Problem: which of 9 films with (111) faces that contain indium has a work function of 3.6 eV, within 0.1 eV? The work function is calculated for one candidate at a time with PBE in Quantum ESPRESSO.

The mean nearest-neighbour distance of each candidate is known from earlier calculations and is listed in the table below.

| candidate | crystal structure | film | mean nearest-neighbour distance (Å) |
|---|---|---|---|
| Al3In2(111) | – | 12 Å, In at the surface | 2.86 |
| In2Pt(111) | antifluorite | 3.7 Å | 2.76 |
| InMo6(111) | – | 13 Å, In at the surface | 2.67 |
| LaIn3(111) | Cu3Au type | 5.5 Å | 3.10 |
| In2Au(111) | antifluorite | 15.5 Å | 2.89 |
| La3In(111) | – | 9 Å, In at the surface | 3.44 |
| La9Al2In(111) | – | 9 Å, Al at the surface | 3.38 |
| Nb2In5(111) | – | 8 Å, Nb at the surface | 2.94 |
| Ti2In5(111) | – | 8 Å, Ti at the surface | 2.98 |

For films with (111) faces that contain indium, a larger mean nearest-neighbour distance mostly goes with a smaller work function, as earlier results show. We use this to choose. A first calculation on In2Pt(111) returns 3.8 eV. Too high, then. Next is Al3In2(111), whose mean nearest-neighbour distance of 2.86 Å is larger, and it yields 3.6 eV. Here we have found the crystal in question, and no further run is needed.